Finding the biaxial strain in the (100) plane that gives Sc2Al3GaN6 (Cm) a chosen strain normal to the plane

At which biaxial strain in the (100) plane does the strain normal to the plane of Sc2Al3GaN6 (Cm) reach -0.329 %, within 0.080 %? Calculations with PET-OMAD-S+D3(BJ) in UPET 0.3.1 answer this. The search is limited to the settings -2, -1, +1 and +2 %, since runs are possible there and nowhere else.

Starting at +2 %, the calculation gives -0.717 %.

So far the result is too low. It is known that a crystal that is stretched in a plane usually gets thinner across it. This points to +1 % as the next setting, which gives -0.373 %. This is within the tolerance, and the search ends after two runs.